The aim is to find the pressure at which TiCrCN (Cm) has a lattice parameter c of 5.0338 Å to within 0.0010 Å, using PBEsol in VASP. We can carry out calculations at 0, 1.5, 3 and 4.5 GPa, and at no other settings.

At 0 GPa the result is 5.0441 Å. Because pressure usually shortens the lattice parameters, a result that is too high calls for a move towards 3 GPa. That run gives 5.0254 Å.

Linearly, the target should lie near 1.7 GPa. The closest setting available is 1.5 GPa, and it gives 5.0343 Å. This is close enough to 5.0338 Å, and the search ends after three runs.

For reference, the table below gives every run in the order it was made.

| pressure (GPa) | c (Å) |
|---|---|
| 0 | 5.0441 |
| 3 | 5.0254 |
| 1.5 | 5.0343 |